To find the strain along [0001] under uniaxial stress at which Ta2Mo2CN3 (P3m1) has a volume per atom of 10.396 Å³, within 0.005 Å³, a series of PBEsol calculations was run in VASP 6.6.1. Only the settings -1, -0.5, 0, +0.5 and +1 % were available for the runs.

Starting from 0 %, the first result is 10.367 Å³.

At this point the result is too low. It is known that stretching a crystal usually gives it more volume. This points the search toward +0.5 %, where the value is 10.393 Å³.

The value is close enough to the target, and the search ends after two runs.